# A target effective electron mass among crystals of three elements

We look for an effective electron mass of 0.331 mₑ, to within 0.030 mₑ, among 9 crystals of three elements, calculating the candidates one by one with PBEsol in the unnamed plane-wave code.

From earlier calculations, the band gap of each candidate is already known, and the table below lists these values.

```
candidate  structure  band gap (eV)
SrMgC4          Cmmm            1.7
Zr4SiO10        R-3m            2.5
Si3GeO8        P-4m2            4.8
SnC3O8            C2            2.9
In5AsP4          I-4            0.4
LiTaSe3          R3c            0.6
GaCuO2          R-3m            0.9
CuAgCl2         P3m1            0.3
ZrHf3O8        P-42m            4.4
```

Earlier results for crystals of three elements show that those with a larger band gap mostly have a larger effective electron mass, and we use this to guide the choice.

1. The first candidate is SnC3O8, and its effective electron mass comes out as 0.700 mₑ.
2. Too high, so we move to a smaller band gap and try SrMgC4 (1.7 eV). Its result is 0.493 mₑ.
3. From the last two results, a straight line reaches the target at a band gap of about 0.8 eV. We take GaCuO2 (0.9 eV), the nearest remaining candidate, and get 0.472 mₑ.
4. That is too high, so next comes a crystal with a smaller band gap: LiTaSe3, whose band gap is 0.6 eV. It gives 0.339 mₑ.

Its value matches the target of 0.331 mₑ within the tolerance, so this is the crystal the search was meant to find.